**Identifying a crystal with a required band gap among crystals that contain selenium**

This section describes a search among 11 crystals that contain selenium for a band gap of 1.925 eV (tolerance 0.090 eV). Candidates were calculated sequentially with r2SCAN in GPAW 26.7.0. Earlier calculations provide the formation energy for every candidate. These values are collected in the following table.

| candidate | structure | formation energy (eV/atom) |
|---|---|---|
| CaY4CdSe8 | F-43m | -1.9936 |
| Cu2HgSiTe3Se | Cc | -0.1090 |
| SnSe2 | Fd-3m | -0.4229 |
| AlGaIn2Se4 | I222 | -0.4250 |
| Li2MgSnSe3S | Pc | -1.1395 |
| ZnGa4CdSe8 | C2 | -0.7585 |
| Cd2TeSe | P4/nmm | -0.4991 |
| Ba2GeSe2S2 | P2_1/m | -1.6362 |
| Ca3Te2Se | P-6m2 | -1.9469 |
| CdCu2SnTeSe3 | Aem2 | -0.3980 |
| Cd3PbSe2S2 | I4/mmm | -0.6530 |

The choice of the next candidate draws on earlier results for crystals that contain selenium, in which a higher formation energy was mostly accompanied by a smaller band gap.

The first candidate is Ba2GeSe2S2, for which the band gap comes out at 2.221 eV. Since the result is too high, a candidate with a higher formation energy was selected, namely Li2MgSnSe3S (-1.1395 eV/atom), which gives 2.495 eV. For Li2MgSnSe3S, the value departs from the target instead of approaching it. The formation energy alone therefore does not account for the trend. Being above the target, this result points to a higher formation energy. ZnGa4CdSe8, with -0.7585 eV/atom, was therefore calculated next and gives 1.952 eV. This is the crystal sought, identified after three runs.